This search looks for the strain along [100] under uniaxial stress giving Zr2TiSnS8 (P2/m) a volume per atom of 20.28 Å³, with a tolerance of 0.01 Å³. Each run is an LDA calculation in CP2K. For reference, the available settings are -0.75, 0, +0.75 and +1.5 %, and no others.

A first calculation at 0 % comes out at 20.20 Å³.

+0.75 % was chosen next because stretching a crystal usually gives it more volume and the last value was too low. It comes out at 20.28 Å³. This meets the target of 20.28 Å³ to within the tolerance, and the search ends.